# Finding the biaxial strain in the (0001) plane that gives LiRuN (P6_3mc) the right density

The question is which biaxial strain in the (0001) plane gives LiRuN (P6_3mc) a density of 5.227 g/cm³, within a tolerance of 0.006 g/cm³. Each step is a calculation with TPSS, carried out in VASP. Because runs can only be performed at 0, +0.8, +1.6 and +2.4 %, the question comes down to choosing among these settings.

The first run, at 0 %, gives 5.320 g/cm³. So far the result is too high. Physics offers a guide here: stretching a crystal usually lowers its density. Following that hint, the next run uses +0.8 % and yields 5.273 g/cm³. A linear estimate from the last two runs points to roughly +1.58 %, so the next run uses the nearest available setting, +1.6 %, and yields 5.230 g/cm³. That is within the tolerance, so the search ends there, after three runs.